Our goal here: a mean nearest-neighbour distance of 2.7993 Å for GaInSbCl (P3m1), within 0.0080 Å, by choosing the right pressure. All runs are done with rev-vdW-DF2 in VASP 6.6.1. Runs can only be done at the following settings: 0, 1, 2 and 3 GPa.

Starting at 1 GPa, we obtain 2.7393 Å. We are below the target and do not yet know which way to go, so we also run at 2 GPa. That gives 2.7838 Å.

The last step went the right way but not far enough, so we go further, to 3 GPa. That gives 2.8223 Å. No available setting hits the target. The settings 2 GPa and 3 GPa are neighbours, and 2.7993 Å falls between their results without either coming close enough. The best we have is 2 GPa, which gives 2.7838 Å. Interpolating linearly between them, the target would be reached at about 2.4 GPa.